Searching over biaxial strain in the (0001) plane for a target band gap in HfSe2 (CdI2 type)

The aim here is to find the biaxial strain in the (0001) plane that gives HfSe2 (CdI2 type) a band gap of 0.82 eV, within 0.02 eV. I ran the calculations with LAK in VASP 6.6.1. I took the crystal structures as relaxed with PBE+D3(BJ) and did not relax them again. Runs can be done at -3, -1.5, 0, +1.5 and +3 % and at no other setting.

I started at -1.5 %, which gave 0.58 eV. The value is too low, and one run alone does not show the direction. A second run at -3 % gave 0.29 eV. A linear estimate from the last two runs points to about -0.3 %. I used 0 %, the closest available setting, and it gave 0.73 eV. Since the last step helped but fell short, I moved on to +1.5 %, which gave 0.78 eV. Drawing a straight line through the last two results, I expected the target near +2.7 %. The closest setting I could use was +3 %, which gave 0.83 eV. Since this lies within the tolerance, no further runs were needed. The search took five runs in total.